Which of these 12 crystals that contain silicon reaches an effective hole mass of 2.377 mₑ, within 0.070 mₑ? Candidates are calculated singly with r2SCAN+rVV10 in VASP 6.6.1. The structures had been relaxed beforehand with a different method, PBE. Start from band gap, known for each candidate from earlier calculations.

```
candidate      structure  band gap (eV)
SiGe2SnS8             C2            2.0
SiGeSn2O8             Pm            1.8
SiGeO4              P6_3            4.6
Na2AlGaSi4O12         C2            5.3
HfSi2SnO8          I-4m2            3.2
SiO2              P6_322            5.8
Zr5SiN8            F-43m            1.1
Hf5SiN8            F-43m            1.5
Si3GeO8               P3            5.0
SiGe3O8               P3            3.9
Mg2SiGeO6             R3            5.1
TiSi3C4             P3m1            1.2
```

For crystals that contain silicon, earlier results show that those with a larger band gap mostly have a larger effective hole mass, so the choice follows band gap.

Calculating Zr5SiN8 first yields an effective hole mass of 0.743 mₑ. This is too low, so a crystal with a larger band gap comes next: SiGe3O8, with a band gap of 3.9 eV. It gives 2.401 mₑ. Its value matches 2.377 mₑ within the tolerance, so this is the crystal looked for.